InSe (P6_3/mmc): share of In replaced by Al required for a target volume per atom

We seek the share of In replaced by Al at which the volume per atom of InSe (P6_3/mmc) reaches 29.368 Å³ within 0.100 Å³, using calculations with r2SCAN+D3(BJ) in VASP. Computations were restricted to 0, 12.5, 62.5, 75 and 100 %.

The first run, at 12.5 %, gives 29.034 Å³. This falls short of the target, and a single point does not show which way to move. A run at 62.5 % gives 26.508 Å³. Reversing direction, the run at 0 % gives 29.680 Å³, as the last step had moved away from the target. The search ends without a match: 0 % and 12.5 % are adjacent settings whose results bracket 29.368 Å³, but both lie outside the tolerance. 0 % comes closest, at 29.680 Å³, and a straight line between the two results meets the target near 6 %.